Choice of biaxial strain in the (001) plane for a target volume per atom of Li3Fe3Se4 (Cm)

The aim is to find the biaxial strain in the (001) plane at which the volume per atom of Li3Fe3Se4 (Cm) reaches 17.073 Å³, within 0.020 Å³. Calculations with PBEsol in VASP 6.6.1 are used. Calculations are available only at -4.5, -3, -1.5 and 0 %.

We start at 0 % and obtain 17.541 Å³.

Because stretching a crystal usually gives it more volume, a value that is too high points to the next setting, -1.5 %. It gives 17.393 Å³.

By linear estimate from the last two runs, the target lies at about -4.7 %. The run at -4.5 %, the nearest setting available, gives 17.082 Å³.

This lies within the tolerance, and the search is complete.